For Sr3Mo2O7 (I4/mmm), we look for the biaxial strain in the (001) plane that brings the in-plane stress to 5.9 GPa, within 0.6 GPa. The runs are done with PET-OMAD-S in UPET. Runs can only be done at -2, -1, +1 and +2 %. Nothing in between is available.

Starting at −1 %, the calculation returns −3.3 GPa. We know that more stretching needs more tensile stress. With the value so far too low, the next setting to try is +2 %. It gives 5.5 GPa. That is close enough to the target of 5.9 GPa, so the search stops here after two runs.